The pressure is sought at which the density of HfNb4C2N3 (R3m) reaches 9.25 g/cm³, within 0.02 g/cm³. This is answered by calculations with SevenNet-0 in SevenNet 0.13.0. Only the settings 0, 4, 8 and 16 GPa are available for runs.

A first run at 0 GPa gives 9.00 g/cm³. The present value is too low. The side to search is set by a known relation: pressure raises the density. Accordingly 4 GPa is used. It yields 9.13 g/cm³.

The target is placed at about 7.7 GPa by a straight line through the last two runs. The run at 8 GPa, the nearest setting, gives 9.25 g/cm³. This is within the tolerance, and the search ends.